We require a crystal, from 12 crystals that contain gallium, whose bulk modulus is 41.3 GPa (tolerance 7.0 GPa). Each candidate is calculated in turn with VASP 6.6.1 at the PBEsol level.

Previous calculations provide the formation energy for each candidate, as follows.

| candidate | structure | formation energy (eV/atom) |
|---|---|---|
| GaIn5Sb6 | P3m1 | -0.06 |
| Al2Ga2BiSb3 | Pmm2 | -0.06 |
| Ga2CdSiAs4 | I-42m | -0.20 |
| GaN | wurtzite | -0.63 |
| GaBi | zinc blende | 0.05 |
| Sc2Ga3InN6 | P-3m1 | -0.73 |
| LuGa2BiO6 | P4/mmm | -1.94 |
| GaPt7 | Fm-3m | -0.22 |
| MnGa2O4 | spinel | -1.82 |
| Hf2GaC | R-3m | -0.81 |
| Li2GaIr | F-43m | -0.40 |
| AlGa2SbAs2 | Imm2 | -0.24 |

Earlier results for crystals that contain gallium show that those with a higher formation energy mostly have a lower bulk modulus. This guides the choice of candidates.

The first calculation, for Hf2GaC, yields 149.4 GPa. The value exceeds the target. We therefore moved to GaBi, whose formation energy is higher at 0.05 eV/atom, and obtained 42.1 GPa. The result lies within tolerance of the target of 41.3 GPa, so the search closes with this crystal.